Tuning the density of GaBPN (P3m1) by pressure

The aim is to find the pressure at which GaBPN (P3m1) has a density of 4.219 g/cm³, within 0.020 g/cm³. Method: rev-vdW-DF2 in VASP. Runs are possible only at the following settings: 0, 2, 4 and 6 GPa.

First run: 0 GPa, result 3.918 g/cm³.
So far the result is too low. Because pressure raises the density, the search moves to 4 GPa, which gives 4.212 g/cm³.
At 4 GPa the result is 4.212 g/cm³, which meets the target of 4.219 g/cm³ after two runs.